I sought the strain along [0001] under uniaxial stress at which the volume per atom of AlCoCu2 (P-3m1) comes to 12.593 Å³ with a tolerance of 0.008 Å³, running PBE calculations in VASP at several settings. The available data are limited to the settings -0.75, 0, +0.75 and +1.5 %.

The first run, at -0.75 %, gives 12.488 Å³. It is known that stretching a crystal usually gives it more volume. With the current value too low, this points me towards 0 %, where the result is 12.539 Å³. The straight line through the previous two results meets the target near +0.79 %. I chose +0.75 % as the closest setting and obtained 12.591 Å³. The result falls within the tolerance, and three runs were enough to reach it.